Calculations with r2SCAN in VASP are used to establish the biaxial strain in the (0001) plane that gives GaAlN2 (P3m1) a mean nearest-neighbour distance of 1.9211 Å, to within 0.0020 Å. Runs are limited to the following settings: -2, -1, 0, +1 and +2 %.

A first calculation is made at 0 %, with the result 1.9053 Å. Because stretching a crystal usually moves its atoms apart, a value that is too low indicates on which side the search should continue. Accordingly, +1 % is tried next, and 1.9131 Å is obtained.

A linear estimate from the last two results places the target near +2.0 %. The closest setting available is +2 %, which yields 1.9207 Å. The target of 1.9211 Å is thus reached within the tolerance, and the search ends here.